# Crystals of space group P2/m: screening by shear modulus

Among 9 crystals of space group P2/m, one with a shear modulus of 84.93 GPa within 5.00 GPa is sought. PET-OMat-S calculations in UPET treat one candidate at a time. Known formation energy of the candidates, from earlier calculations:

```
candidate,formation energy (eV/atom)
PdSnTe2S2,-0.199
HfNb5,0.034
Sc2AlInN4,-1.121
LiNiSe2S2,-0.415
Ti2NbCo4Ag,-0.172
NiPdIrRuSi8,-0.352
HfCr2AlN4,-0.958
Zr2HfTiN4,-1.777
Ca3Mg3N4,-0.722
```

Within crystals of space group P2/m, earlier data link a higher formation energy with a lower shear modulus in most cases. This guides the choice, and the rule is not applied beyond crystals of space group P2/m.

NiPdIrRuSi8 comes first and gives 32.52 GPa.

Below target, so a lower formation energy is needed. HfCr2AlN4, at −0.958 eV/atom, gives 161.25 GPa.

Linear estimate: a formation energy of about −0.599 eV/atom. The nearest remaining candidate, Ca3Mg3N4 (−0.722 eV/atom), gives 40.95 GPa.

Search result: none. The expected formation energy lies between −0.958 eV/atom and −0.722 eV/atom, according to the search rule and the values computed so far. None of the untried candidates has a formation energy in this range. The closest value, 40.95 GPa, belongs to Ca3Mg3N4.